Looking for the biaxial strain in the (001) plane that gives AlGa2In2Sb5 (Imm2) a density of 5.19 g/cm³ (within 0.02 g/cm³). Using PBE+D3(BJ) in SIESTA. The available settings are -3, -1.5, 0, +1.5 and +3 %. Nothing in between can be run.

Run 1, at +3 %, gives 5.13 g/cm³.

The result is too low. From physics, stretching a crystal usually lowers its density. So the search goes to 0 %. It gives 5.27 g/cm³.

From a straight line through the last two results: about +1.7 %. Nearest setting, +1.5 %, gives 5.19 g/cm³.

This meets the target of 5.19 g/cm³. Done after three runs.